Which pressure brings the mean nearest-neighbour distance of CoBiSO2 (Pmm2) to 2.0425 Å, within 0.0005 Å, was established by successive rev-vdW-DF2 calculations with VASP. Only the settings 0, 1.5, 3 and 4.5 GPa can be examined, as the runs are restricted to these values.

The search begins at 0 GPa, where the value is 2.0530 Å. Because pressure usually brings the atoms closer together, a result that is too high points to the side of the range where 3 GPa lies, and the run at that setting gave 2.0451 Å. The straight line connecting the two latest results crosses the target at about 4.0 GPa, and the nearest available choice, 4.5 GPa, gives 2.0426 Å. This lies within the tolerance, and the search ended there.